## Finding a target minimum direct gap among crystals that contain magnesium

The target is a minimum direct gap of 4.906 eV, with a tolerance of 0.070 eV. The candidates are 8 crystals that contain magnesium. The minimum direct gap comes from HSE06 calculations in VASP 6.6.1, one crystal at a time. All calculations start from structures that had been relaxed with PBE. Known values of mean atomic mass for the candidates:

```
candidate	structure	mean atomic mass (u)
Mg3PbS4	R3m	51.0
MgZn7O8	P3m1	38.1
MgZnTe2	Pmn2_1	86.2
Mg3ZnO4	R-3m	25.3
CaMgAsI	Pmm2	66.6
MgZn3Se4	P3m1	67.0
Mg3ZnO4	P3m1	25.3
Mg3As2	P-3m1	44.6
```

Earlier data on crystals that contain magnesium link the mean atomic mass to the minimum direct gap. A higher mean atomic mass there mostly means a smaller minimum direct gap. This directs the search.

Starting with MgZn3Se4 gives 2.457 eV.

The value falls short. Moving to a lower mean atomic mass, the next candidate is Mg3ZnO4 (R-3m) (25.3 u). It gives 4.910 eV.

This crystal is the one sought. The search ends.